# Search over strain along the line at right angles to a shortest lattice vector under uniaxial stress for a set ionisation energy of WMoS4 (single layer)

The question is which strain along the line at right angles to a shortest lattice vector under uniaxial stress brings the ionisation energy of WMoS4 (single layer) to 6.022 eV, within 0.005 eV. Calculations with LDA in GPAW answer it. Structure relaxation used a different method: PBE. Runs are possible only at -1.5, -0.75, 0, +0.75 and +1.5 %.

The search starts at 0 %. The result is 6.047 eV. The result lies above the target. With one point, the trend is unknown. The next run, at −1.5 %, gives 6.097 eV. The linear estimate from the last two runs is about +0.75 %. The closest setting on offer is +0.75 %. The result is 6.025 eV. This is close enough to 6.022 eV. The search is complete.

Run log, in order of execution:

| strain (%) | ionisation energy (eV) |
|---|---|
| 0 | 6.047 |
| −1.5 | 6.097 |
| 0.75 | 6.025 |